## Looking for the right effective electron mass among crystals of four elements

Here the goal is an effective electron mass of 1.133 mₑ, to within 0.040 mₑ, and the candidates are 14 crystals of four elements. Using PBEsol+D3(BJ) in GPAW 26.7.0, we calculate them one at a time. These calculations start from structures that had already been relaxed with another method, PBE. We can start from earlier results, which give the following values of band gap for the candidates.

```
candidate	structure	band gap (eV)
AlGaSbAs	I2_12_12_1	0.5
Zn5CdSe2S4	P3m1	1.2
ZnGeAsP	I2_12_12_1	0.5
Cs2Pb2Cl5F	Amm2	2.3
Al2Ga3As4P	Cm	1.0
Mg3Cd3Te5Se	P3m1	1.0
AlGa2AsP2	P3m1	1.2
MgZn2CdS4	P3m1	1.5
AlGaIn2O6	P-6m2	1.5
MgZnCd2O4	Pm	0.4
SiSn2CO8	C2	2.4
AlGa2InSe6	Cm	0.4
KLi2AuO2	I4mm	2.6
Au2BiAsO8	C2	1.1
```

The choice is guided by a pattern seen earlier in crystals of four elements. Those whose band gap is larger mostly have a larger effective electron mass.

The search begins with Al2Ga3As4P, giving 0.066 mₑ.

The value lies below the target. A crystal with a larger band gap should help, so KLi2AuO2 (2.6 eV) is next, giving 1.148 mₑ.

This crystal fits the target of 1.133 mₑ, and the search ends here.